Search among crystals of space group P31m for a given band gap

Which of 13 crystals of space group P31m has a band gap of 0.859 eV, within 0.200 eV? We calculate the band gap for one candidate at a time with r2SCAN in the unnamed code. Structure relaxation was done with PBE prior to the calculations listed here. For all candidates, the mean atomic mass is known in advance:

| candidate | mean atomic mass (u) |
|---|---|
| Nb5Mn5Si6 | 56.73 |
| Al5BN6 | 19.15 |
| Al5InN6 | 27.81 |
| Ga5InAs3P3 | 65.09 |
| AlB5N6 | 13.76 |
| Zr3HfNb2C3N3 | 59.67 |
| Mg2Zn3SnSe3S3 | 58.05 |
| Ga6Sb3AsP2 | 76.71 |
| PtBi2 | 204.35 |
| PtSn2 | 144.17 |
| PtPb2 | 203.16 |
| GaIn5P6 | 69.14 |
| Al5GaP6 | 32.54 |

Among crystals of space group P31m, a higher mean atomic mass mostly goes with a smaller band gap. Earlier results show this, and the search uses it.

1. The search begins with Al5GaP6, which gives 2.027 eV.
2. Above the target, so we move to a higher mean atomic mass. GaIn5P6 has 69.14 u and gives 1.026 eV.

This crystal meets the target of 0.859 eV. The search ends here.